**Candidates among crystals that contain sodium for a chosen shear modulus**

Which of 10 crystals that contain sodium has a shear modulus of 8.2 GPa, to within 1.0 GPa? Each candidate is calculated in turn with MACE-MPA-0 in MACE.

The candidates and their formation energy, taken from earlier calculations, are shown below.

```
candidate     structure  formation energy (eV/atom)
NaLaNb2O6        P4/mmm                     -2.7767
Na3Cu5O4             Cm                     -0.8619
Na2CdSnO4         P-6m2                     -1.4812
NaLiV2Se4          P2/m                     -0.8675
Na5AuSb2           R-3m                     -0.4489
Na5InGe2         P2_1/m                     -0.0884
NaGa2AgSe4          I-4                     -0.6611
NaLiIn2O2        P4/mmm                     -1.1121
NaCl          rock salt                     -1.9109
Na4MgZnSi2O8         P1                     -2.4380
```

In earlier results for crystals that contain sodium, those with a higher formation energy have mostly had a lower shear modulus. This trend, which holds for crystals that contain sodium, is used to guide the choice. The first candidate is NaCl, with a shear modulus of 13.9 GPa. As the result is too high, the search moves to a higher formation energy, choosing Na2CdSnO4 (-1.4812 eV/atom). This gives 22.4 GPa. Against expectation, the value for Na2CdSnO4 is further from the target, so the formation energy is only part of the picture. As the result is too high, the search moves to a higher formation energy, choosing NaGa2AgSe4 (-0.6611 eV/atom). This gives 11.2 GPa. A straight line through the last two results puts the target at a formation energy of about -0.4414 eV/atom. Of the candidates left, Na5AuSb2 comes nearest (-0.4489 eV/atom), and it gives 7.9 GPa. The search is complete after four runs, as this is the crystal sought.